Problem: at which share of Sb replaced by Bi does the lattice parameter a of B4SbAsP2 (Pmm2) reach 3.384 Å, within 0.002 Å? Calculations with r2SCAN in GPAW answer this. At settings other than 0, 33.3, 66.7 and 100 %, no runs are possible.

A first calculation at 100 % yields 3.397 Å. Result of the first run: too high, at an extreme setting. That leaves the settings on one side only. Next: 33.3 %, which gives 3.378 Å.

By a linear estimate from the last two runs, the target lies near 54 %. The closest setting available, 66.7 %, gives 3.388 Å. Between the neighbouring settings 33.3 % and 66.7 % the result passes the target of 3.384 Å, yet both miss the tolerance. So the search ends without a match. 66.7 % comes closest with 3.388 Å, and a straight line between the two points gives about 53 % for the target.